The aim is to find the thickness of a film with (11-20) faces at which the mean nearest-neighbour distance of AuPt (WC type) reaches 2.670 Å within 0.003 Å. Each run uses r2SCAN in VASP. Only the settings 5.6, 7, 8.3 and 9.7 Å are available for calculation.

Run 1 is at 7 Å and gives 2.664 Å.

Too low a value results. A second run at 8.3 Å is made to find the direction and gives 2.672 Å. The deviation from 2.670 Å is within the tolerance. In total, the search took two runs.